# Search for the biaxial strain in the (0001) plane that gives InCuSi2O6 (R3) the wanted band gap

Using VASP with HSE06, a series of runs for InCuSi2O6 (R3) was made to locate the biaxial strain in the (0001) plane that gives a band gap of 2.18 eV to within 0.01 eV. At -0.5, 0, +0.5 and +1 %, and at no other setting, runs could be performed.

Starting at +1 %, the calculation yields 2.14 eV. At the outermost setting the value already fell short of the target, which leaves settings on one side only. Of these, +0.5 % is run next, with a result of 2.18 eV. This lies within the tolerance, so the search ends here.